# Searching crystals that contain indium for a wanted Young's modulus

This entry searches 9 crystals that contain indium for one with a Young's modulus of 57 GPa, allowing 9 GPa. I calculate candidates in turn with PET-OMAD-S, using UPET 0.3.1. For each candidate, the table below lists the mean nearest-neighbour distance from earlier calculations.

| candidate | structure | mean nearest-neighbour distance (Å) |
|---|---|---|
| YGa4InN6 | Cm | 1.98 |
| AlIn2Ni3 | P-3m1 | 2.57 |
| Y9Sc2InN12 | C2/m | 2.36 |
| In3SbAsP | Cm | 2.61 |
| AlGa2In3Sb6 | C2 | 2.71 |
| YSc2InN4 | Cccm | 2.25 |
| Cs2InTlCl6 | P4/mmm | 2.86 |
| TaInNi2 | Heusler | 2.64 |
| AlIn2As2P | I-4m2 | 2.51 |

The choice is guided by earlier results for crystals that contain indium. In these, crystals with a larger mean nearest-neighbour distance mostly have a lower Young's modulus. Starting with YSc2InN4, the Young's modulus is 291 GPa. Too high, so I pick Cs2InTlCl6, whose mean nearest-neighbour distance is larger at 2.86 Å. Its result is 23 GPa. A straight line through the last two results puts the target at a mean nearest-neighbour distance of about 2.78 Å. Of those left, AlGa2In3Sb6 comes nearest (2.71 Å). It gives 59 GPa. The target is met by AlGa2In3Sb6, with 59 GPa, after three runs in all.